Here the task was to find, among 9 crystals that contain yttrium, a crystal with a formation energy of -3.466 eV/atom (tolerance 0.100 eV/atom). We worked through them one by one with SevenNet-l3i5 calculations in SevenNet.

From earlier calculations we already had the volume per atom of each candidate, listed below.

| candidate | structure | volume per atom (Å³) |
|---|---|---|
| GdY5 | Amm2 | 32.9 |
| Ba2YTaO6 | Fm-3m | 15.6 |
| YRe2SiC | Cmcm | 15.8 |
| YPb2BiO6 | Fm-3m | 16.0 |
| LaYAl2O6 | R32 | 10.8 |
| CaYAsS | P4/mmm | 24.1 |
| Y3ScO6 | R3 | 14.1 |
| LuYNi4Si4 | C2/m | 14.8 |
| Y2ScGaN4 | R-3m | 12.7 |

The choice was guided by earlier results for crystals that contain yttrium, where those with a larger volume per atom mostly also had a higher formation energy.

1. We started with Ba2YTaO6, which gave -3.165 eV/atom.
2. The value was too high. Next came Y3ScO6, a crystal with a smaller volume per atom (14.1 Å³), and it gave -3.504 eV/atom.

So this was the crystal we had been looking for.